The aim is to find, among 9 films with (11-20) faces, one with an ionisation energy of 5.37 eV, within 0.08 eV. Candidates are calculated one after another with r2SCAN+rVV10 in VASP. Relaxation of the structures was done earlier, using r2SCAN.

Earlier calculations give the band gap for each candidate, as listed below.

| candidate | crystal structure | film | band gap (eV) |
|---|---|---|---|
| Al3SbAs2(11-20) | P3m1 | 8.3 Å | 1.2 |
| Al2CO(11-20) | P-6m2 | 6.9 Å | 2.7 |
| Mg2TeSe(11-20) | – | 8 Å, Te at the surface | 3.2 |
| CsClO3(11-20) | R3m | 9.5 Å | 5.9 |
| Ga2PN(11-20) | R3m | 7.0 Å | 1.3 |
| MgSiN2(11-20) | R-3m | 7.1 Å | 1.7 |
| Na2PdC2(11-20) | P-3m1 | 8.9 Å | 0.8 |
| CsLuS2(11-20) | R-3m | 7.9 Å | 2.8 |
| GeSnTeSe(11-20) | R3m | 8.4 Å | 0.9 |

For films with (11-20) faces, earlier results show that the ionisation energy is mostly higher where the band gap is larger. This helps in choosing which candidate to try.

The first calculation, for Ga2PN(11-20), gives 5.55 eV. The value lies above the target, so the next candidate needs a smaller band gap. GeSnTeSe(11-20), with 0.9 eV, gives 4.98 eV. A straight line through the last two results reaches the target at a band gap near 1.2 eV. Next is Al3SbAs2(11-20), closest at 1.2 eV, which gives 5.37 eV. This crystal is the one that was looked for, and the search ends after three runs.